Question: which of the 11 crystals of space group R-3m that contain oxygen has an elastic constant C44 of 69.97 GPa, within 2.00 GPa? The elastic constant C44 is calculated with SevenNet-0 in SevenNet, one candidate at a time. For each candidate, the formation energy is already available from earlier calculations:

```
candidate,formation energy (eV/atom)
RbKSn2O3,-1.47
Mg2ZnCdO4,-1.93
Ba2Pt3O8,-1.25
Zn2Al3GaO8,-2.44
Zr2CO,-1.77
LiBiO2,-1.36
Mg4Zn3O7,-2.13
KBiO2,-1.36
K2Al2SO3,-2.24
NaBiO2,-1.35
Mg2Ti3GaO8,-2.69
```

Trend for crystals of space group R-3m that contain oxygen from earlier results: higher formation energy, mostly lower elastic constant C44. The candidates are chosen accordingly. First candidate: LiBiO2, with an elastic constant C44 of 15.05 GPa. Below the target, so the choice moves to a lower formation energy. Zn2Al3GaO8 (−2.44 eV/atom) gives 70.27 GPa. The target is 69.97 GPa, and this crystal meets it. Total: two runs.